Which strain along [0001] under uniaxial stress brings the mean nearest-neighbour distance of KAgMo2C2 (P-6m2) to 2.347 Å, give or take 0.001 Å? The calculations below, done with SevenNet-l3i5 in SevenNet, settle it. As for the grid, it covers -1.5, -0.75, 0, +0.75 and +1.5 % and nothing in between, since no other settings could be run.

First try: 0 %, which gives 2.343 Å. Here the physics helps: stretching a crystal usually moves its atoms apart. With the current value too low, the search moves to +1.5 %, giving 2.352 Å. A straight line through the last two runs reaches the target at about +0.67 %. The nearest available setting is +0.75 %, which gives 2.347 Å. With that, the target is met within tolerance and no further runs are needed.

Below is each run mentioned above, listed in the order it was made.

| strain (%) | mean nearest-neighbour distance (Å) |
|---|---|
| 0 | 2.343 |
| 1.5 | 2.352 |
| 0.75 | 2.347 |